Using PBEsol in Quantum ESPRESSO, we searched for the biaxial strain in the (001) plane that brings the band gap of BN (zinc blende) to 3.907 eV, with a tolerance of 0.030 eV. Our runs are restricted to -4.5, -3, -1.5 and 0 %, which means any answer must come from among these points.

The first run, at 0 %, gave 4.291 eV.

After the first run, made at an extreme of the range, came out too high, the direction of the search was fixed, and the following run at -3 % produced 3.922 eV. The target of 3.907 eV is therefore met at -3 %, where the value is 3.922 eV, and two runs were needed to get there.